Our aim is an isotopically pure lattice thermal conductivity at 300 K of 40.0 W/(m K) for Al2O3 (R-3c), within 0.9 W/(m K), by choosing the biaxial strain in the (0001) plane. We find the right setting through PBEsol calculations done with VASP 6.6.1. We are restricted here to a fixed set of settings, namely -2, -1, 0, +1 and +2 %.

We start with 0 % and obtain 35.2 W/(m K). This is too low, and a single run does not tell us which way to go, so we make a second run at -2 %. It gives 45.0 W/(m K). Fitting a straight line to the last two points, we expect the target at roughly -1.0 %. The closest available choice, -1 %, yields 40.1 W/(m K). That lies close enough to the target of 40.0 W/(m K), and the search is complete after three runs.